**GeSnSb4Te8 (single layer): ionisation energy against strain along a shortest lattice vector under uniaxial stress**

At which strain along a shortest lattice vector under uniaxial stress does the ionisation energy of GeSnSb4Te8 (single layer) come to 4.997 eV? The answer is found by calculations with HSE03 in VASP. A deviation of up to 0.008 eV is accepted. Before these calculations, the structures had been relaxed with PBE. Only the settings -1, 0, +1 and +2 % are available for runs.

The starting setting is 0 %. The calculated value there is 4.946 eV. The value is too low. One run is not enough to know which way to go. A second run at +1 % provides this. It gives 4.996 eV. This value lies within the tolerance. The search is complete after two runs.